Goal: find the pressure at which the density of Ba2ZrTiO6 (Fm-3m) reaches 6.17 g/cm³, within 0.03 g/cm³. Calculated with rigid-ion Morse in LAMMPS. We can compute at 0, 5, 10, 15 and 20 GPa and at no other settings.

First run at 5 GPa: 6.35 g/cm³. So far the value is too high. We know that pressure raises the density. That points to 0 GPa, which gives 6.17 g/cm³. This meets the target of 6.17 g/cm³. Done after two runs.